For SnS (Cmcm), the question is which biaxial strain in the (010) plane yields a band gap of 1.24 eV within 0.03 eV. Calculations with G0W0@r2SCAN, carried out in VASP, provide the answer. The structures used here had previously been relaxed with r2SCAN. Calculations are available only at the following settings: -1, 0, +1 and +2 %.

At 0 %, the initial run returns 0.77 eV. Being below the target, this result calls for a second run to fix the direction. At +1 %, the value is 1.01 eV. The last two runs, joined by a straight line, point to roughly +2.0 %. At +2 %, the closest setting available, the value is 1.25 eV. The value falls within the tolerance, and the search stops here, having used three runs.